Task: among 10 crystals of the Cu3Au type, find one with a density of 3.43 g/cm³ to within 0.30 g/cm³. Candidates are calculated one after another with PBE in VASP 6.6.1.

We already have the mean atomic mass for all candidates, listed here:

| candidate | mean atomic mass (u) |
|---|---|
| W3O | 142 |
| Ca3Zr | 53 |
| TiAl3 | 32 |
| WTe3 | 142 |
| Cr3W | 85 |
| CuS3 | 40 |
| Cs3Ru | 125 |
| EuS3 | 62 |
| RuSi3 | 46 |
| Ba3Ta | 148 |

Among crystals of the Cu3Au type, a higher mean atomic mass mostly goes with a higher density in earlier results. We use that to guide the choice.

First candidate: WTe3, with a density of 9.83 g/cm³.

The last result is above the target, so the search moves to a lower mean atomic mass. EuS3, with 62 u, gives 5.29 g/cm³.

Too high, so we chose CuS3, with a lower mean atomic mass of 40 u. It gives 4.21 g/cm³.

Since the value exceeds the target, the next candidate is TiAl3, whose mean atomic mass is lower at 32 u. Its result is 3.40 g/cm³.

This one fits 3.43 g/cm³ within the tolerance, so the search ends here after four runs.